We now ask at which biaxial strain in its plane the electron affinity of HfSn2SeS5 (single layer) reaches 5.62 eV, to within 0.01 eV, and we answer this with calculations using PBE in GPAW. The crystal structures used here had been relaxed beforehand with PBEsol. Here the choice is limited: a run can be performed at -2.4, -1.2, 0, +1.2 and +2.4 %, and at no other setting.

We begin at 0 %, where the calculation yields 5.49 eV. Since the result is too low and one point does not reveal the direction, we try +2.4 % next and obtain 5.62 eV. That falls within the tolerance, so no further runs are needed, and the search is complete after two runs.